# On finding a specified mean nearest-neighbour distance among crystals that contain iron

The question is which of 16 crystals that contain iron has a mean nearest-neighbour distance of 1.917 Å, within 0.020 Å. The mean nearest-neighbour distance is calculated for one candidate at a time with PET-OMat-S in UPET 0.3.1.

The following table lists the candidates together with the mean atomic mass of each, already known.

```
candidate,mean atomic mass (u)
MnFe2Ni5Pd4 (Pmmm),73.81
Fe4CoNi5 (P4/mmm),57.58
TiFeO3 (R3c),30.34
FeW (CsCl type),119.84
Fe3Au3O8 (R32),63.32
Fe2Co3Ni3 (P-4m2),58.07
Fe9NiPdPt (Pm),71.90
TmInFe2 (Heusler),98.86
MnFe2CoNi8 (P4/mmm),57.93
VFeP (half-Heusler),45.92
FePb2 (rutile),156.75
Fe2CoNi4Pt (Pmmm),75.06
TiFe2PbO6 (R3),46.28
Fe2Te3 (P-31c),98.90
NbFe2 (cubic Laves),68.20
Fe2CoNi4Pt (Pmm2),75.06
```

Earlier results for crystals that contain iron show that those with a higher mean atomic mass mostly have a larger mean nearest-neighbour distance. This guides the choice of the next candidate.

The search begins with Fe2CoNi4Pt (Pmmm). Its mean nearest-neighbour distance is 2.500 Å.

Since the value is too high, the search moves to a lower mean atomic mass and takes TiFeO3 (30.34 u), which yields 1.917 Å.

This crystal is therefore the one sought, and the search ends.